Using FLEUR MaX-R8.1 with PW91, we calculate the density of states near the Fermi level of 13 crystals that contain molybdenum one by one until one comes to 1.063 states/eV per atom, within 0.020 states/eV per atom. Before these calculations, all structures were relaxed with a different method, r2SCAN.

The following table gives the known mean atomic mass for all candidates.

\begin{tabular}{lrr}
\hline
candidate & structure & mean atomic mass (u) \\
\hline
TiMo7 & P2/m & 89.9 \\
PtMo & P-3m1 & 145.5 \\
TiTaNbMo3 & Cmm2 & 101.6 \\
Ru3Mo2 & P-3m1 & 99.0 \\
TiMoN & I-4m2 & 52.6 \\
HfMo2CN2 & P3m1 & 68.4 \\
IrMoGe2 & P2\_1 & 108.4 \\
WMoC2 & Pmm2 & 76.0 \\
W3Mo & R-3m & 161.9 \\
Hf2TiMoSi4 & Pmmm & 76.6 \\
Rh3Mo2 & P-3m1 & 100.1 \\
MoN & NiAs type & 55.0 \\
RuMo & P-3m1 & 98.5 \\
\hline
\end{tabular}

For crystals that contain molybdenum, earlier results link a higher mean atomic mass to a higher density of states near the Fermi level in most cases. Candidates are picked with this in mind. Starting with MoN, we obtain 0.481 states/eV per atom. This is too low, so the next candidate has a higher mean atomic mass: IrMoGe2, with 108.4 u. It gives 0.647 states/eV per atom. The value is short of the target, so we pick PtMo, whose mean atomic mass is higher at 145.5 u. The calculation gives 1.073 states/eV per atom. The result is close enough to 1.063 states/eV per atom, and this crystal completes the search.